### Which of the sheets that contain iron has the wanted maximum atomic spin moment?

The task: find, among 10 sheets that contain iron, a crystal whose maximum atomic spin moment is 1.747 μB, within 0.100 μB. Each candidate gets its own PBE calculation in the unnamed code.

Previous calculations supply the mean nearest-neighbour distance for all candidates, which the table shows.

| candidate | mean nearest-neighbour distance (Å) |
|---|---|
| Cr2InFeI4O4 | 2.28 |
| FeSbSe4 | 2.50 |
| FeAu2SiS4 | 2.24 |
| CdFeBr4 | 2.68 |
| FeCl2 | 2.47 |
| CrInFe2Cl4O4 | 2.12 |
| FeAsTe3 | 2.56 |
| Cr2InFeO4F4 | 2.01 |
| Cr2InFeBr4O4 | 2.20 |
| Fe2AsPTe6 | 2.51 |

For sheets that contain iron, earlier results link a larger mean nearest-neighbour distance to a smaller maximum atomic spin moment in most cases. We let this steer the search.

We begin the search with FeAu2SiS4 and obtain 3.106 μB. That is too high, so we turn to a crystal with a larger mean nearest-neighbour distance: FeCl2, with 2.47 Å. It gives 3.488 μB. Contrary to the rule of thumb, FeCl2 takes us further from the target. Clearly, the mean nearest-neighbour distance is not all that counts. We need a lower value, so we choose FeAsTe3, with a larger mean nearest-neighbour distance of 2.56 Å. Its result is 0.743 μB. Joining the last two results with a straight line, we expect the target near a mean nearest-neighbour distance of 2.53 Å. The nearest candidate left is Fe2AsPTe6, with 2.51 Å. It yields 0.074 μB. The result for Fe2AsPTe6 moves away from the target, against the rule of thumb, so the mean nearest-neighbour distance does not decide everything. Since the value lies below the target, we move to a smaller mean nearest-neighbour distance and take FeSbSe4, at 2.50 Å. It yields 1.748 μB. The result lies within the tolerance of the target, which makes this the crystal we seek.